# Crystals of space group P31m screened by minimum optical phonon frequency

This search looks among 9 crystals of space group P31m for a minimum optical phonon frequency of 41.74 cm⁻¹ within 5.00 cm⁻¹. Candidates are taken one by one, and each is calculated with SevenNet-l3i5 in SevenNet.

The table below gives the bulk modulus for each candidate, taken from earlier calculations.

```
candidate,bulk modulus (GPa)
Sc6AsN5,110
Ga5InAs6,54
Sc5AlN6,142
Ga6Sb3As2P,48
Al5GaN6,192
Si5SnC6,198
In6Sb3As2P,43
Rb3As5O9,14
In6AsN5,102
```

Earlier results for crystals of space group P31m show that those with a higher bulk modulus mostly have a higher minimum optical phonon frequency, and we use this to guide the choice. The search begins with Si5SnC6, for which the minimum optical phonon frequency is 175.74 cm⁻¹. The result lies above the target, so we pick Ga5InAs6, whose bulk modulus of 54 GPa is lower. Its result is 61.46 cm⁻¹. A linear estimate from the last two results places the target near a bulk modulus of 29 GPa. The nearest remaining candidate is In6Sb3As2P (43 GPa), which yields 41.70 cm⁻¹. In6Sb3As2P meets the target with 41.70 cm⁻¹, after three runs.